Which of 14 crystals of space group P4/mmm has a transverse speed of sound of 1.473 km/s, within 0.060 km/s? I calculated the transverse speed of sound for one candidate at a time, using PET-OMat-S in UPET. The mean nearest-neighbour distance for each candidate, from earlier calculations:

```
candidate   mean nearest-neighbour distance (Å)
HfNbC2                                     2.28
Mn2Ni5Pt                                   2.53
PdRu                                       2.71
Fe2Pd5Pt                                   2.74
Mn6GePb                                    2.57
CaZnSn2                                    3.26
MnFeNi6                                    2.49
Al5RhWMo                                   2.71
BaGa4Ag3                                   2.82
Al2CoNi                                    2.49
SnPbSe2                                    3.07
TiMnCo4Sn2                                 2.62
MnFeNi2                                    2.51
Ti2MnIr                                    2.61
```

Earlier results for crystals of space group P4/mmm show that those with a larger mean nearest-neighbour distance mostly have a lower transverse speed of sound. I used this to choose the candidates.

For MnFeNi2, the first candidate, the result is 2.510 km/s.

The value is too high, so a larger mean nearest-neighbour distance is needed. BaGa4Ag3, at 2.82 Å, gives 1.462 km/s.

That meets the target of 1.473 km/s, and the search stops after two runs.